At which biaxial strain in the (001) plane does Ir (fcc) attain a density of states near the Fermi level of 0.934 states/eV per atom (tolerance 0.005 states/eV per atom)? This is addressed with PBEsol calculations performed in VASP 6.6.1. Calculations are available only at the following settings: -3, -1.5, 0, +1.5 and +3 %.

An initial run at 0 % gives 0.898 states/eV per atom. The result is below the target. A single run does not indicate the direction, so −3 % is tested next, giving 0.869 states/eV per atom. A linear fit to the two most recent results places the target near +3.7 %. At +3 %, the nearest setting available, the result is 0.979 states/eV per atom. The target lies between the results at 0 % and +3 %. So the next run is at +1.5 %, between them. It gives 0.933 states/eV per atom. As this is within tolerance of the target value, no further runs are needed. An interpolated value of about +1.53 % corresponds to exactly 0.934 states/eV per atom.